For 12 crystals of four elements, the Young's modulus is computed one by one with SevenNet-l3i5+D3(BJ) using SevenNet 0.13.0, until a value of 33.8 GPa within 7.0 GPa is found. The formation energy of each candidate is known from earlier calculations and is listed in the following table.

```
candidate            formation energy (eV/atom)
MgZn4CdO6 (Cm)                          -1.5747
Hf2SnSe4S2 (Cm)                         -1.0940
AlGaIn2Sb4 (Cm)                         -0.0596
Al4SbAs2P (Amm2)                        -0.3380
Y6TaNbO14 (C2/m)                        -3.4038
Mg2TiGeO6 (R3)                          -2.6022
BiSb3Te4S2 (Cm)                         -0.2584
Ba2SrZr3O9 (P4/mmm)                     -3.3040
Y4Hf3TiO14 (R-3m)                       -3.5699
Li4TaNb3O12 (R3)                        -2.5731
MgZnHgTe3 (C222_1)                      -0.4256
AlInPO5 (P1)                            -2.2605
```

Earlier results for crystals of four elements show that a higher formation energy mostly goes with a lower Young's modulus. This is used to guide the choice of candidates. Starting with Mg2TiGeO6, the result is 217.3 GPa. The value exceeds the target. Next, AlGaIn2Sb4 is chosen for its higher formation energy (-0.0596 eV/atom), and 39.3 GPa is obtained. The search is ended here, since this crystal is the one sought. It was found after two runs.